Here I determine, with PET-MAD-S 1.6 calculations in UPET, the share of S replaced by Se at which Cd2TeS (P3m1) has a volume per atom of 30.03 Å³ within 0.10 Å³. I can give results for 0, 25, 50, 75 and 100 % only, since these are the settings at which runs are possible.

I start at 50 %, which gives 31.01 Å³.
Too high so far. Since a single run does not fix the direction, I run at 25 % as well and get 30.50 Å³.
The last two runs, joined by a straight line, point to about 2 %. I take 0 % as the nearest setting and obtain 30.00 Å³.
With this, the search is done. The result is within the tolerance, and it took three runs.